## Crystals of three elements: locating a crystal with a prescribed Debye temperature

Among 16 crystals of three elements, the aim was to find one with a Debye temperature of 389.6 K within 10.0 K. The Debye temperature was calculated for one candidate at a time with PBEsol in the unnamed code.

For each candidate, the mean nearest-neighbour distance was already available from earlier calculations and is listed here.

| candidate | structure | mean nearest-neighbour distance (Å) |
|---|---|---|
| Cs3KF4 | Pm-3m | 2.9213 |
| NiCu2Pt | P4/mmm | 2.5655 |
| ZrHf3Si8 | Cm | 2.5536 |
| RbInS2 | I4/mcm | 2.7151 |
| SrAgO2 | P4/mmm | 2.2304 |
| Y3TiN4 | Cmmm | 2.2806 |
| MgHg2S3 | Imm2 | 2.4794 |
| Cd5Se4S | R3m | 2.5982 |
| Fe2CoSn | F-43m | 2.5502 |
| LuYO3 | R3c | 2.1827 |
| GeSn4Te5 | I4 | 2.9924 |
| CdRe3Ge2 | P6/mmm | 2.6184 |
| In2Ni3Sn | P6/mmm | 2.5974 |
| GaCuO2 | R-3m | 1.8780 |
| SrPb2F6 | P-3m1 | 2.5164 |
| Al5AsP4 | Imm2 | 2.3758 |

Candidates were selected using the trend found earlier for crystals of three elements: a larger mean nearest-neighbour distance mostly came with a lower Debye temperature.

The first candidate was Cs3KF4, for which the Debye temperature came out as 187.7 K. The value was below the target. A crystal with a smaller mean nearest-neighbour distance, SrPb2F6 at 2.5164 Å, was calculated next and yielded 259.8 K. Since the value fell short of the target, the next candidate had a smaller mean nearest-neighbour distance. This was SrAgO2 (2.2304 Å), which gave 387.7 K. With this result, the crystal that was looked for had been found.